Calculations with PBEsol in VASP 6.6.1 are used to determine the biaxial strain in the (0001) plane at which the volume per atom of MgGeN2 (P3m1) comes to 11.756 Å³, within a tolerance of 0.030 Å³. A run is possible at each of -2.25, -1.5, -0.75 and 0 %, and these are the only settings we can use.

The search opens with a run at 0 %, and the result is 11.971 Å³.

The result up to this point is too high. It is known that stretching a crystal usually gives it more volume, so the setting has to be shifted accordingly, and with -0.75 % the calculation gives 11.835 Å³.

Drawing a straight line through the two latest results, we expect the target near -1.19 %. We therefore run at -1.5 %, the closest setting available, and obtain 11.698 Å³.

Although the target of 11.756 Å³ lies between the results for -1.5 % and -0.75 %, which are neighbours among the available settings, neither result is within the tolerance, so no setting meets the requirement. The nearest is -1.5 %, giving 11.698 Å³. Interpolating linearly between the two suggests that the target would be reached at roughly -1.18 %.